A maximum zone-centre phonon frequency without LO shift of 518.1 cm⁻¹, within 20.0 cm⁻¹, is wanted from one of 15 crystals of space group P6_3/mmc. Calculations with PET-MAD-S 1.6 in UPET test the candidates one after another.

The mean nearest-neighbour distance of every candidate is known from earlier calculations. The table lists them.

| candidate | mean nearest-neighbour distance (Å) |
|---|---|
| K3Sb | 3.556 |
| TiGe | 2.516 |
| Ti3AlSi2 | 2.541 |
| InCuO2 | 1.918 |
| GaHgO2 | 2.084 |
| LiBC | 1.838 |
| NbMo2N3 | 2.188 |
| SrIn2P2 | 2.730 |
| NaAuAs | 2.756 |
| Li3Sb | 2.696 |
| K2HgAs | 3.247 |
| Zr4AlN3 | 2.368 |
| HfV4C3 | 2.145 |
| RbH | 2.885 |
| CaInAs | 3.048 |

In crystals of space group P6_3/mmc, a larger mean nearest-neighbour distance tends to come with a lower maximum zone-centre phonon frequency without LO shift. Earlier results show this, and it steers the next pick.

1. NaAuAs is tried first. Its maximum zone-centre phonon frequency without LO shift is 202.9 cm⁻¹.
2. This lies below the target. We move to a smaller mean nearest-neighbour distance and pick HfV4C3 (2.145 Å). It gives 697.6 cm⁻¹.
3. With a straight line through the last two results, we expect the target near a mean nearest-neighbour distance of 2.367 Å. We take Zr4AlN3 (2.368 Å) and get 508.3 cm⁻¹.

The target was 518.1 cm⁻¹, and this crystal meets it. We stop after three runs.